The pressure at which the mean nearest-neighbour distance of Si3SnO8 (C2/m) reaches 1.796 Å within 0.001 Å is sought. It is determined by PET-OMAD-S calculations with UPET. The settings available for runs are limited to 0, 3, 6 and 9 GPa.

A first run is made at 0 GPa, giving 1.806 Å. It is known that pressure usually brings the atoms closer together. With the current value too high, 3 GPa was therefore chosen next, and 1.802 Å was obtained. Since the target has not yet been reached in this direction, 9 GPa is taken next, with the result 1.790 Å. A linear estimate from the last two runs puts the target near 6.0 GPa. At 6 GPa, the closest setting available, 1.796 Å is obtained. This is within the tolerance, and the search ends.